To identify which of 9 lead-doped crystals reaches a change in volume per atom of 3.26 % within 0.10 %, the change in volume per atom is calculated candidate by candidate with PBE as implemented in the unnamed plane-wave code.

The distance to the site's neighbours of each candidate, known from earlier calculations, is listed in the following table.

```
candidate,crystal structure,defect,mean distance to neighbours (Å)
Al3In2As5,C2,"Pb-doped, cell of 30 atoms",2.7999
CrAgSe2,R3m,"Pb-doped, +1% biaxial strain in the (0001) plane, cell of 28 atoms",2.9862
GaCuSiO4,Cc,"Pb-doped, cell of 42 atoms",2.3922
Ba2NaCu2AgO4,P-1,"Pb-doped, cell of 30 atoms",2.3710
ZrHfN2,P-1,"Pb-doped, cell of 32 atoms",2.4932
HfTi4N5,R-3m,"Pb-doped, cell of 40 atoms",2.4030
Al2Ga3In3N8,Cm,"Pb-doped, cell of 32 atoms",2.2641
Al3In,R-3m,"Pb-doped, −1.5% biaxial strain in the (111) plane, cell of 36 atoms",3.0789
InCuSe2,I-42d,"Pb-doped, cell of 32 atoms",2.8521
```

For lead-doped crystals, it is known from earlier results that the change in volume per atom is mostly smaller where the distance to the site's neighbours is larger. This relation served as a guide in the search. The first candidate is Pb-doped CrAgSe2, for which a change in volume per atom of 3.07 % is obtained. To raise the result, a crystal with a smaller distance to the site's neighbours is selected: Pb-doped Al3In2As5 (2.7999 Å). Its calculation yields 3.21 %. This crystal is therefore the one that was sought, and the search was concluded after two runs.